NiAg2Pd (Pmmm): finding the biaxial strain in the (010) plane that gives a chosen volume per atom

Which biaxial strain in the (010) plane brings the volume per atom of NiAg2Pd (Pmmm) to 14.58 Å³, within 0.01 Å³? Calculations with PBEsol, carried out in SIESTA, settle this. The settings open to calculation are -0.8, 0, +0.8 and +1.6 %.

At 0 %, the calculation yields 14.63 Å³. At this stage the value is too high. Because stretching a crystal usually gives it more volume, the search moves to -0.8 %. The result is 14.58 Å³. With this result the target is met within the tolerance. In total the search took two runs.